**Search over biaxial strain in the (010) plane for a target density in Ge5C7 (Cm)**

We looked for the biaxial strain in the (010) plane at which Ge5C7 (Cm) has a density of 5.21 g/cm³, to within 0.01 g/cm³, using PET-OMAD-S in UPET 0.3.1. Calculations could be set up at -2.25, -1.5, -0.75 and 0 % and at no other settings.

The first run, at 0 %, gave 5.02 g/cm³. Because stretching a crystal usually lowers its density and the last result was too low, the next setting followed directly: -1.5 %. Its run gave 5.15 g/cm³. From a linear estimate through the last two runs, the target lay at about -2.19 %. We ran the nearest available setting, -2.25 %, and got 5.22 g/cm³. With that, the target was met and the search was closed.